The aim is a volume per atom of 21.55 Å³ for Zn2SeS (P3m1), within 0.05 Å³, by changing the biaxial strain in the (0001) plane. Each setting was calculated with SevenNet-0, using SevenNet 0.13.0. One thing to be aware of is that the setting cannot be varied freely. Runs are possible at -3.6, -2.4, -1.2 and 0 % and at no other values.

At 0 %, the starting point, the result is 21.90 Å³.

The current result is too high, and stretching a crystal usually gives it more volume. Putting those two together, the next setting to try was -2.4 %. It gave 21.23 Å³.

A linear estimate from the last two runs suggests -1.3 %. I ran the nearest available setting, -1.2 %, and got 21.56 Å³.

This is close enough to the target of 21.55 Å³, and the search ends after three runs.